**TiWN2 (R-3m): the pressure required for a given Fermi velocity**

The pressure at which the Fermi velocity of TiWN2 (R-3m) reaches 6.08 ×10⁵ m/s, within 0.02 ×10⁵ m/s, was determined by calculations with PBEsol in VASP. Only 0, 4, 8 and 16 GPa are available as settings for these runs.

At 16 GPa, the first run gave 6.40 ×10⁵ m/s.

Since the first run already used an extreme setting and its value came out too high, the search could only continue in one direction. The next run was made at 8 GPa, which gave 6.25 ×10⁵ m/s.

A straight line through the last two runs reaches the target at about −1.1 GPa. The nearest available setting, 0 GPa, was run next and gave 6.09 ×10⁵ m/s.

This agrees with the target of 6.08 ×10⁵ m/s within the tolerance. In total, three runs were made.